## Looking through crystals of space group Pbca for a set value of maximum zone-centre phonon frequency without LO shift

Using r2SCAN in the unnamed plane-wave code, we go through 8 crystals of space group Pbca one at a time, looking for a maximum zone-centre phonon frequency without LO shift of 766.41 cm⁻¹ within 20.00 cm⁻¹.

We start from the known mean atomic mass of each candidate:

| candidate | mean atomic mass (u) |
|---|---|
| GeO2 | 34.88 |
| ZrO2 | 41.07 |
| TiO2 | 26.62 |
| ZnAs | 70.15 |
| SiO2 | 20.03 |
| SnO2 | 50.24 |
| HfO2 | 70.16 |
| ZnSb | 93.57 |

Among crystals of space group Pbca, a higher mean atomic mass mostly goes with a lower maximum zone-centre phonon frequency without LO shift, according to earlier results. That helps us pick the next candidate.

1. The first candidate, SiO2, comes out at 993.03 cm⁻¹.
2. That is too high, so next we take a crystal with a higher mean atomic mass: ZrO2, whose mean atomic mass is 41.07 u. It gives 790.88 cm⁻¹.
3. A linear estimate from the last two results points to a mean atomic mass of roughly 43.62 u. The closest remaining candidate is SnO2, at 50.24 u, which gives 765.82 cm⁻¹.

That matches 766.41 cm⁻¹ within the tolerance, so this crystal is our answer.